Search among crystals that contain titanium for a given formation energy

Which of 12 crystals that contain titanium has a formation energy of −0.45 eV/atom, within 0.05 eV/atom? The formation energy is calculated for one candidate at a time with PET-OMat-S in UPET 0.3.1.

The following table gives, for each candidate, the mean nearest-neighbour distance as found in earlier calculations.

| candidate | mean nearest-neighbour distance (Å) |
|---|---|
| Hf4TiTa3Si8 (Pmm2) | 2.63 |
| TiTaAl10 (P312) | 2.80 |
| TiPtGe (half-Heusler) | 2.59 |
| TiAlW4 (Cmme) | 2.72 |
| MgTi (CsCl type) | 2.90 |
| HfTiMoN3 (Imm2) | 2.15 |
| TiAl2Ni (Pmn2_1) | 2.60 |
| TiTa2Si2 (P4/mbm) | 2.52 |
| Ti2AlAg (I4/mmm) | 2.83 |
| TiTaW2Si4 (Pmm2) | 2.58 |
| Ti2CoRuSi8 (P2/m) | 2.43 |
| Hf3Ti2N5 (I4/mmm) | 2.20 |

In earlier results for crystals that contain titanium, those with a larger mean nearest-neighbour distance have mostly shown a higher formation energy. The search makes use of this.

1. The search begins with HfTiMoN3, which gives −1.29 eV/atom.
2. With the result below the target, TiTa2Si2 follows, having a mean nearest-neighbour distance of 2.52 Å, which is larger. Its result is −0.67 eV/atom.
3. The straight line through the two most recent results meets the target at a mean nearest-neighbour distance of about 2.65 Å. Nearest of the rest is Hf4TiTa3Si8, at 2.63 Å, with a result of −0.37 eV/atom.
4. Linear estimation from the last two results points to a mean nearest-neighbour distance near 2.60 Å. TiAl2Ni, whose mean nearest-neighbour distance is 2.60 Å, is the closest left, and it gives −0.44 eV/atom.

That result is within the tolerance, and this crystal is therefore the one sought.